**Finding the share of O replaced by S that gives Si2SnO6 (C2) a chosen band gap**

At what share of O replaced by S does the band gap of Si2SnO6 (C2) come to 2.02 eV, within 0.06 eV? To answer this, we carried out PBEsol calculations with GPAW. The setting can take only the values 0, 33.3, 50, 83.3 and 100 %, and no other values were available for the calculations.

At 83.3 %, the first calculation yields 1.63 eV. This is too low, and a single run does not show in which direction to move, so a second run was made at 50 %. It gives 1.86 eV.

The linear estimate based on the last two runs is about 27 %. At 33.3 %, the nearest setting available, the result is 2.00 eV. The result falls within the tolerance, which completes the search after three runs.

All of the runs described in this section are summarized below, in the sequence in which they were performed.

```
share replaced (%)  band gap (eV)
83.3                         1.63
50                           1.86
33.3                         2.00
```